Using LDA in Quantum ESPRESSO, the mean nearest-neighbour distance is calculated for candidates from 9 crystals that contain potassium in turn until one lies within 0.0200 Å of 2.8099 Å. Known values of mean atomic mass for all candidates are listed here.

| candidate | structure | mean atomic mass (u) |
|---|---|---|
| KNbS3 | R3m | 46 |
| KMo3Te3 | P6_3/m | 101 |
| KMo3S3 | P6_3/m | 60 |
| KNaNbSbO6 | F-43m | 37 |
| K3ClO | Pm-3m | 34 |
| KMo3Se3 | P6_3/m | 81 |
| KNbO3 | Amm2 | 36 |
| KBaTi2O6 | P4/mmm | 37 |
| KGaF4 | I-4m2 | 31 |

For crystals that contain potassium, earlier results link a higher mean atomic mass with a larger mean nearest-neighbour distance in most cases. Candidates are picked on that basis.

The first candidate is KMo3Se3, with a mean nearest-neighbour distance of 2.6959 Å. The value falls short of the target, so the search moves to a higher mean atomic mass. KMo3Te3, at 101 u, gives 2.8187 Å. This crystal meets the target, which ends the search.